At what strain along [1-100] under uniaxial stress does the transverse strain of VWCN (P3m1) come to 0.32 %, within a tolerance of 0.06 %? Calculations with MACE-MPA-0 in MACE are used to find out. Calculations for this entry are available only at -1.6, -0.8, +0.8 and +1.6 %.

A first calculation at +1.6 % returns −0.54 %.

Given that a crystal that is stretched in one direction usually shrinks across it, a result that is too low calls for a move toward −0.8 %. The run there gives 0.29 %. This meets the target of 0.32 % within the tolerance, and the search is complete.